Goal: the biaxial strain in the (0001) plane at which the volume per atom of NbGeC2 (P3m1) reaches 13.32 Å³, within 0.03 Å³. Calculations use MACE-MPA-0 in MACE 0.3.16. The available settings are -2, -1, 0, +1 and +2 %. No others can be run.

The search starts at 0 %, which gives 13.17 Å³. Current value: too low. Since stretching a crystal usually gives it more volume, the search moves toward +1 %. The run at +1 % gives 13.34 Å³. This is close enough. The search is complete after two runs. Interpolation between the runs puts exactly 13.32 Å³ at about +0.88 %.